We want the strain normal to the plane of ScAl2GaN4 (Pm) to come to -1.19 %, give or take 0.10 %, by changing the biaxial strain in the (001) plane. Each run is a calculation with PBE in VASP. Only the following settings are available for runs: -1.6, -0.8, +0.8 and +1.6 %.

The run at -1.6 % comes first and gives 1.30 %. Here a crystal that is stretched in a plane usually gets thinner across it. With the value so far too high, that places the next run at +0.8 %, and the result there is -0.63 %.

Drawing a straight line through the last two results, we expect the target near +1.50 %. We run at +1.6 %, the closest setting available, and obtain -1.23 %. Since this is within the tolerance, the search is finished after three runs.

The table below lists every run described above, in the order in which it was carried out.

| strain (%) | normal strain (%) |
|---|---|
| -1.6 | 1.30 |
| 0.8 | -0.63 |
| 1.6 | -1.23 |